To find which of 10 films with (11-20) faces reaches an electron affinity of 2.7 eV within 0.1 eV, the candidates are calculated one by one with PBEsol in SIESTA 5.4.2.

Listed in the following table is the band gap of each candidate, as obtained in earlier calculations.

| candidate | crystal structure | film | band gap (eV) |
|---|---|---|---|
| GaIn4As4P(11-20) | R3m | 8.4 Å | 1.139 |
| SrCuSb(11-20) | P6_3/mmc | 4.5 Å | 1.214 |
| MgCd2S3(11-20) | P3m1 | 8.2 Å | 2.310 |
| Si2GeSn(11-20) | R3m | 6.1 Å, H-capped | 1.498 |
| AlAs(11-20) | wurtzite | 6.0 Å | 0.956 |
| KYS2(11-20) | R-3m | 4.1 Å | 3.142 |
| Zn4Se3S(11-20) | R3m | 3.9 Å | 3.072 |
| SnPb4Se5(11-20) | R-3m | 4.3 Å | 1.373 |
| Ga2SbAs(11-20) | R3m | 6.3 Å | 0.000 |
| Y3Si2I(11-20) | P-3m1 | 4.1 Å | 0.378 |

For films with (11-20) faces, earlier results indicate that a larger band gap usually comes with a smaller electron affinity. The search uses this as a guide.

For KYS2(11-20), the first candidate, the electron affinity comes out as 1.9 eV.

With the value too low, MgCd2S3(11-20) follows, having a smaller band gap of 2.310 eV. It gives 3.9 eV.

Linear estimation from the last two results gives a band gap of about 2.809 eV. Of the remaining crystals, Zn4Se3S(11-20), at 3.072 eV, lies nearest, and it yields 2.8 eV.

Since the result is close enough to the target of 2.7 eV, this is the crystal sought, found after three runs.